Finding the pressure that gives Li2La2Ti3O10 (I4/mmm) a chosen volume per atom

Let's find the pressure at which the volume per atom of Li2La2Ti3O10 (I4/mmm) hits 11.02 Å³, within 0.05 Å³. We use VASP with PBEsol for each run. Keep in mind that runs are possible only at 0, 4, 8 and 12 GPa, and at no other setting.

A first run at 12 GPa gives 10.31 Å³. The value so far is too low. We know that pressure lowers the volume per atom, so the next setting should be on the side this points to. That is 8 GPa, and it gives 10.63 Å³.

The linear estimate from the last two runs is about 3.1 GPa. We take 4 GPa, the nearest setting we have, which gives 10.99 Å³. That is within the tolerance of the target, so the search ends here.